## Adjustment of the surface energy of CdSe (rock salt) by variation of thickness of a film with (110) faces

At which thickness of a film with (110) faces does CdSe (rock salt) attain a surface energy of 0.548 J/m², within 0.003 J/m²? The question was addressed by a series of PBEsol calculations in VASP 6.6.1. Of all conceivable settings, runs are possible only at 4, 8, 12 and 16 Å.

Starting at 8 Å gave 0.517 J/m².

The value falls short of the target, and with a single point the direction of change is unknown. A second calculation at 4 Å gave 0.402 J/m².

This moved away from the target. The direction was therefore reversed, and 12 Å gave 0.550 J/m².

With this result inside the tolerance, the search was concluded after three runs.